I want to find the pressure at which ZnPbTe2 (R-3m) has a density of 8.39 g/cm³, to within 0.03 g/cm³. The runs use PBEsol in GPAW 26.7.0. For reference, the settings that can be run are 0, 1, 2, 3 and 4 GPa. Values in between cannot be computed directly.

At 0 GPa the result is 7.99 g/cm³.

So far the result is too low. It is known that pressure raises the density. That points to 1 GPa as the next setting, and it gives 8.13 g/cm³.

Linearly, the last two runs point to about 2.9 GPa. The run at 3 GPa, as close as the settings allow, gives 8.40 g/cm³.

The result is within the tolerance, so no further runs are needed. The search took three runs in total.

The table below lists all runs described above, in the order in which they were made.

| pressure (GPa) | density (g/cm³) |
|---|---|
| 0 | 7.99 |
| 1 | 8.13 |
| 3 | 8.40 |